Among 11 films that contain arsenic, we look for one with an ionisation energy within 0.03 eV of 5.93 eV. Calculations with HSE06@PBE in GPAW 26.7.0 are run for one candidate at a time. The crystal structures were relaxed beforehand with r2SCAN.

The table below lists the band gap of every candidate, taken from earlier calculations.

```
candidate,crystal structure,film,band gap (eV)
GaIn2AsP2(010),Imm2,6.1 Å,1.090
PbSbAsO6(11-20),P312,10.4 Å,4.039
Al5SbAs3P(010),Cm,8.1 Å,1.823
AlAs(110),zinc blende,6.1 Å,0.982
Al4AsP3(010),Cm,7.9 Å,2.092
Ga6Sb2AsP3(100),C2,6.1 Å,1.043
BeSiAs2(110),I-42d,11.3 Å,1.083
Al2GaAsP2(11-20),P3m1,7.8 Å,1.997
AlGa2As2P(010),Imm2,5.9 Å,0.941
AlIn2As3(010),Imm2,6.3 Å,1.100
Al2Ga2AsP3(010),Cm,3.9 Å,2.761
```

The choice is guided by earlier results for films that contain arsenic, in which a larger band gap mostly comes with a higher ionisation energy.

Our first choice is Al2Ga2AsP3(010), and its ionisation energy is 6.19 eV. This is too high, so the next candidate should have a smaller band gap: Al4AsP3(010), with 2.092 eV. It gives 6.09 eV. The linear estimate from the last two results is a band gap of about 1.022 eV. Of the crystals left, Ga6Sb2AsP3(100), at 1.043 eV, is nearest, and it gives 5.51 eV. A straight line through the last two results puts the target at a band gap of about 1.803 eV. Among the remaining candidates, Al5SbAs3P(010) comes nearest, with 1.823 eV, and gives 5.71 eV. The result is below the target. We therefore turn to a crystal with a larger band gap, namely Al2GaAsP2(11-20) (1.997 eV), and obtain 5.93 eV. This crystal meets the target of 5.93 eV within the tolerance, so it is the one we wanted.